For Zn2BeSeS2 (P3m1), we search for the biaxial strain in the (0001) plane that gives a volume per atom of 20.225 Å³ within 0.060 Å³. The runs use PET-OMat-S in UPET. Calculations are available only at -1.5, 0, +1.5 and +3 %.

Run one uses 0 % and gives 19.355 Å³. The current result is too low. It is known that stretching a crystal usually gives it more volume. The search therefore moves to +1.5 %, which gives 19.792 Å³. A straight line through the last two points meets the target near +3.0 %. We take +3 %, the nearest setting, which gives 20.224 Å³. The tolerance is met, and the search ends here.

A full list of the runs, in order, is given below.

```
strain (%),volume per atom (Å³)
0,19.355
1.5,19.792
3,20.224
```